Calculations in the unnamed code with PBEsol give the Debye temperature of one candidate at a time. The search covers 11 crystals of space group P3m1. The target is 844.8 K, within 20.0 K.

The table lists the known mean atomic mass of each candidate:

| candidate | mean atomic mass (u) |
|---|---|
| Zn5CdO6 | 44.61 |
| YGaInN3 | 52.58 |
| Rb2KTaNb2O9 | 48.05 |
| Ti2NbCN2 | 38.11 |
| TiAl2Mo3C2 | 51.71 |
| ZrHf2WN4 | 86.01 |
| VMoC | 52.97 |
| ZrNb2VN4 | 48.00 |
| MgZn5Te5S | 85.11 |
| Pb6Te2Se3S | 147.28 |
| Al3Ga2InSb6 | 88.81 |

A rule from earlier results applies to crystals of space group P3m1. Those with a higher mean atomic mass mostly have a lower Debye temperature. So the mean atomic mass guides the choice.

1. The first candidate is VMoC. Its Debye temperature comes out at 657.8 K.
2. Below target, so the search turns to a lower mean atomic mass. Ti2NbCN2 has 38.11 u and gives 852.9 K.

This is within the tolerance. It is the crystal we were looking for.